At what strain along [100] under uniaxial stress does the mean nearest-neighbour distance of Ni2AuSn (Cmcm) come to 2.6311 Å, within 0.0010 Å? Calculations with PET-MAD-S 1.6 in UPET answer this. The available settings are limited to -2.4, -1.2, 0, +1.2 and +2.4 %.

The first calculation is done at 0 %. It comes out at 2.6206 Å.
Too low so far. To see which way the value moves, we make a second run at +1.2 %, which gives 2.6137 Å.
We went in the wrong direction, so we turn around and calculate at -1.2 %. The result is 2.6278 Å.
The step was in the right direction, so we keep going and run at -2.4 %. The result is 2.6312 Å.
This is close enough to the target, and no further runs are needed.
To hit 2.6311 Å exactly, interpolation between the runs suggests a setting of about -2.36 %.